## Searching crystals of three elements for a target elastic constant C13

I looked for a crystal among 8 crystals of three elements with an elastic constant C13 of 99.4 GPa, give or take 2.0 GPa. Each candidate was calculated in turn with HISS in the unnamed code. The table below gives the mean nearest-neighbour distance of each candidate, taken from earlier calculations.

```
candidate,mean nearest-neighbour distance (Å)
Be4CdTe5 (I-4m2),2.485
Ti3AsO2 (P-3m1),2.197
InAgSe2 (R-3m),2.790
ZnCd3Te4 (P3m1),2.758
HfCdN2 (P3m1),2.169
Zn2SeO (P-4m2),2.170
Cd2SeO (P-4m2),2.370
BaMgSi3 (I-4m2),2.804
```

Among crystals of three elements, a larger mean nearest-neighbour distance has mostly gone with a lower elastic constant C13 in earlier results, so I let that guide which candidate to try.

First candidate: Zn2SeO, with 82.7 GPa.

That is too low, so next is a crystal with a smaller mean nearest-neighbour distance: HfCdN2, with 2.169 Å. It gives 99.6 GPa.

This crystal is the match, and the search is finished after two runs.